The task is to find the thickness of a film with (001) faces at which Mg2ZnSi2 (P2/c) has a mean nearest-neighbour distance of 2.5577 Å, within 0.0009 Å, using PBEsol calculations in the unnamed plane-wave code. The search is confined to 6.7, 10, 13.3 and 16.7 Å, as these are the only settings at which runs can be made.

At 6.7 Å, the starting point, the result is 2.5744 Å. With the first run at a limit of the range and its value too high, the remaining candidates all lie on one side. Trying 13.3 Å next gives 2.5625 Å. Closer, but not close enough. Pushing on to 16.7 Å gives 2.5572 Å. Close enough: the search is complete.